At which pressure does the volume per atom of CoPd3Si3Ge (Pm) reach 13.678 Å³, within 0.060 Å³? Calculations with PET-MAD-S 1.6 in UPET should answer this. The available settings are 0, 2, 4 and 8 GPa, and no others.

At 0 GPa, the result is 14.226 Å³. We are too high at the moment. Since pressure lowers the volume per atom, 2 GPa is the sensible next step. It comes out at 14.044 Å³.

Closer, but not there yet. We continue to 4 GPa and get 13.876 Å³. Drawing a straight line through the last two results gives roughly 6.4 GPa. The nearest setting we can use is 8 GPa, and it gives 13.569 Å³. Between 4 GPa and 8 GPa there are no other settings, and the target of 13.678 Å³ lies between their results. Neither result is within the tolerance, so no setting fits. The best we have is 8 GPa, giving 13.569 Å³. A linear estimate places the target near 6.6 GPa.